This section determines the thickness of a hydrogen-capped film with (11-20) faces at which Si2GeSn (R3m) attains a band gap of 2.0 eV, within 0.1 eV, using PBE calculations carried out in the unnamed plane-wave code. Calculations are available at 4.1, 6.2, 8.3 and 10.3 Å and at no other settings.

The first run, at 8.3 Å, gives 1.2 eV.

With only one value, and that one below the target, the direction of the next step is not yet known. A run at 10.3 Å is therefore added, giving 1.0 eV.

The value moved away from the target. A run at 6.2 Å, on the other side, yields 1.5 eV.

That step was in the right direction, though too short. Going on to 4.1 Å gives 2.0 eV.

That is close enough to the target of 2.0 eV, so no further run is needed.